The task is to find which of 12 crystals that contain oxygen has an elastic constant C33 of 231 GPa, within 9 GPa. The elastic constant C33 is calculated for one candidate at a time, with SevenNet-0 in SevenNet. We begin from the formation energies obtained in earlier calculations, shown for each candidate in the table that follows.

```
candidate   structure  formation energy (eV/atom)
ZrTiSiSnO8      I-4m2                     -2.4848
TiNb2O6         P-3m1                     -2.5122
AlIn3C2O2        P3m1                     -0.2774
LaCuC2O6          R-3                     -1.8076
KNaBi2O6           R3                     -1.2075
CuOsO3           R-3c                     -0.7467
BaTiO2            R3m                     -2.2878
MgCuO2           R-3m                     -1.5153
AlGaIn2O6       P-6m2                     -2.0277
Ba2ZrPbO6      P4/mmm                     -2.4983
Mg4ZnO5          R-3m                     -2.4524
Ba2Hf3PbO9     P4/mmm                     -3.1388
```

Earlier results for crystals that contain oxygen show that those with a higher formation energy mostly have a lower elastic constant C33, and we use this to guide the choice of the next candidate.

1. Beginning with Mg4ZnO5, we find an elastic constant C33 of 272 GPa.
2. The value is too high. A higher formation energy should help, so we take AlGaIn2O6, whose formation energy is -2.0277 eV/atom, and obtain 263 GPa.
3. A straight line through the last two results puts the target at a formation energy of about -0.5177 eV/atom. Of the candidates left, CuOsO3 comes nearest with -0.7467 eV/atom, and it gives 227 GPa.

This crystal satisfies the target of 231 GPa, which ends the search.